**Target volume per atom among crystals of space group P4/mbm**

Among 9 crystals of space group P4/mbm, one with a volume per atom of 12.9 Å³, within 0.6 Å³, is sought. Candidates are calculated one at a time with PBEsol in VASP.

Each candidate's mean atomic mass is known beforehand and listed below.

| candidate | mean atomic mass (u) |
|---|---|
| Zr2TiSi2 | 57.30 |
| LuB2C2 | 44.12 |
| SrRuO3 | 47.34 |
| Cs4IClF2 | 91.50 |
| YB2C2 | 26.91 |
| Tl3GeF7 | 74.43 |
| Zr2InCo2 | 83.03 |
| Ca2Au2Pb | 136.26 |
| CrWO6 | 41.48 |

Earlier results for crystals of space group P4/mbm show that a higher mean atomic mass mostly goes with a larger volume per atom. This guides the choice among the candidates.

For LuB2C2, the first candidate, the volume per atom is 9.5 Å³.

To bring the value up, Zr2TiSi2 with a higher mean atomic mass (57.30 u) is calculated next: 17.3 Å³.

By a straight line through the last two results, the target lies at a mean atomic mass of about 49.87 u. SrRuO3 (47.34 u) is nearest and yields 11.9 Å³.

Search ended without a match after three runs. From the results and the search rule, the wanted crystal should have a mean atomic mass between 47.34 u and 57.30 u, but no untried candidate falls in that range. Closest result: SrRuO3, at 11.9 Å³.